Among 13 crystals of three elements, we search for a band gap of 4.649 eV, with a tolerance of 0.200 eV. The band gap is calculated for one candidate after another, with r2SCAN in VASP 6.6.1. The relaxation of the structures was done beforehand, with PBEsol.

The table below gives the known mean atomic mass of every candidate.

| candidate | structure | mean atomic mass (u) |
|---|---|---|
| Ni3PdSi4 | Pm | 49.35 |
| Al2AsP | Ima2 | 39.96 |
| Na2SiO3 | Cmc2_1 | 20.34 |
| ZnPbS2 | P3m1 | 84.17 |
| Si2Ge3C3 | Pm | 38.76 |
| KYF4 | R-3m | 34.00 |
| CoNi2Pt2 | R3m | 113.30 |
| CdTiO3 | R3c | 41.65 |
| NbAg3Se4 | P-42m | 91.55 |
| Hf4P4C | I4/mmm | 94.43 |
| TiNbCo6 | P4/mmm | 61.80 |
| YNbO4 | P2/c | 40.97 |
| Pt2Te3Se | C2/m | 141.99 |

Among crystals of three elements, a higher mean atomic mass mostly goes with a smaller band gap. This is known from earlier results. It guided my choice.

The first candidate is NbAg3Se4. Its band gap comes out as 0.963 eV.

This is too low. So we pick a crystal with a lower mean atomic mass: Si2Ge3C3, with 38.76 u. It gives 0.000 eV.

Si2Ge3C3 did not behave as expected. Its result is further from the target. This shows that mean atomic mass is not the only factor. We keep searching. Since the result is too low, we look for a lower mean atomic mass. Na2SiO3 has 20.34 u. Its result is 4.585 eV.

It meets the target within the tolerance. The search needed three runs to find this crystal.